The effective electron mass of crystals that contain nitrogen and the search for a target value

Among 8 crystals that contain nitrogen, the aim was to find one with an effective electron mass of 0.680 mₑ, within 0.030 mₑ. Each candidate was calculated separately with OFR2 in VASP 6.6.1. The table below lists the band gap of each candidate, taken from earlier calculations.

```json
[
  {"candidate": "B2PN", "structure": "Pmn2_1", "band gap (eV)": 0.48},
  {"candidate": "YScC3N6", "structure": "Cm", "band gap (eV)": 2.08},
  {"candidate": "ZnCN2", "structure": "R-3m", "band gap (eV)": 2.03},
  {"candidate": "Y2C3N6", "structure": "C2/m", "band gap (eV)": 2.40},
  {"candidate": "Sc2C3N6", "structure": "C2/m", "band gap (eV)": 1.77},
  {"candidate": "Ti2N2O", "structure": "Cmc2_1", "band gap (eV)": 2.20},
  {"candidate": "Ga3BP2N2", "structure": "P-4m2", "band gap (eV)": 0.30},
  {"candidate": "Mg3BN3", "structure": "P4/mmm", "band gap (eV)": 0.31}
]
```

Earlier results showed a trend for crystals that contain nitrogen: those with a larger band gap mostly had a larger effective electron mass. This guided which candidate was tried.

The first candidate was Ga3BP2N2, with a calculated effective electron mass of 0.142 mₑ.

Since the result was below the target, I moved to a larger band gap and took ZnCN2 (2.03 eV). This gave 0.699 mₑ.

The result was within the tolerance, so this crystal was the one looked for.